We asked at which biaxial strain in the (0001) plane the strain normal to the plane of YGa2InO6 (P-3m1) reaches −3.4 %, to within 0.3 %, and answered this with PET-OMAD-S calculations in UPET. The setting can take only the values -3, -1.5, +1.5 and +3 %, and no other values were available for the calculations.

The search begins at −1.5 %, with a result of 1.6 %. At this point the value is too high. It is known that a crystal that is stretched in a plane usually gets thinner across it. Following this, we chose +3 %, which gives −3.3 %. With this, the target of −3.4 % is met within the tolerance, and the search is finished after two runs.